# Which of the crystals with the zinc-blende structure has the minimum direct gap we want

Here is how I searched the 10 crystals with the zinc-blende structure for one with a minimum direct gap of 4.455 eV, to within 0.100 eV. Each minimum direct gap was calculated separately with PBEsol+D3(BJ) in Quantum ESPRESSO 7.5.

For each candidate, the volume per atom is known from earlier calculations. Here they are:

```
candidate  volume per atom (Å³)
InP                      24.518
BN                        5.805
CuBr                     20.984
AlP                      19.953
GaP                      19.602
GaN                      11.200
AlN                      10.321
CuI                      25.103
SiC                      10.156
BP                       11.306
```

Earlier results for crystals with the zinc-blende structure show that those with a larger volume per atom mostly have a smaller minimum direct gap, and I used this to guide the choice. To begin with I took BP, which gave 3.412 eV. The value fell short, so I went on to SiC, whose volume per atom of 10.156 Å³ is smaller. It came out at 4.477 eV. That makes this crystal the one being looked for, and the search stops here.